### Screening crystals that contain selenium for a target minimum direct gap

Among 13 crystals that contain selenium, one with a minimum direct gap of 0.65 eV, within 0.06 eV, is sought. Calculations with optB88-vdW in VASP 6.6.1 are run one candidate at a time. The mean nearest-neighbour distance of every candidate is known from earlier calculations. We list them below.

| candidate | structure | mean nearest-neighbour distance (Å) |
|---|---|---|
| Al2TeSe | R3m | 2.57 |
| SiSeS | P3m1 | 2.40 |
| PbSe | rock salt | 3.10 |
| Se2C | Pbcn | 1.71 |
| Li2Se | antifluorite | 2.60 |
| WSeS | P6_3mc | 2.47 |
| Pb2SeS | R-3m | 3.02 |
| CdPb2SeS2 | P-3m1 | 2.91 |
| RuSe2 | Pa-3 | 2.50 |
| Sb2TeSe2 | R-3m | 2.92 |
| ScZnAsSe | R3m | 2.51 |
| Al4SeC2S | I-4 | 2.09 |
| SnSe2 | CdI2 type | 2.76 |

Among crystals that contain selenium, a larger mean nearest-neighbour distance mostly goes with a smaller minimum direct gap. This follows from earlier results and guides the search.

The first candidate is Sb2TeSe2. Its minimum direct gap comes out at 0.22 eV.

This is too low, so the next candidate has a smaller mean nearest-neighbour distance: SnSe2, with 2.76 Å. It gives 0.63 eV.

This matches the target of 0.65 eV. The search stops with this crystal.